We determine at what biaxial strain in the (0001) plane the mean nearest-neighbour distance of NbMoN2 (P-6m2) comes to 2.147 Å within a tolerance of 0.002 Å. The calculations are carried out with PBEsol in GPAW. The setup permits computations at -2, -1, 0, +1 and +2 %, and no further settings are included in the series.

The search opens with a run at 0 %, which gives 2.163 Å.

As the current result is too high and stretching a crystal usually moves its atoms apart, the search continues on the side this indicates, with -1 %. That run gives 2.154 Å.

Fitting a straight line to the last two results suggests a setting of about -1.8 %. The run at -2 %, which is closest to this estimate, gives 2.147 Å.

That is close enough to the target, so the search stops at this point, having taken three runs.

For reference, all runs are summarized below in the order in which they were made.

```
strain (%)	mean nearest-neighbour distance (Å)
0	2.163
-1	2.154
-2	2.147
```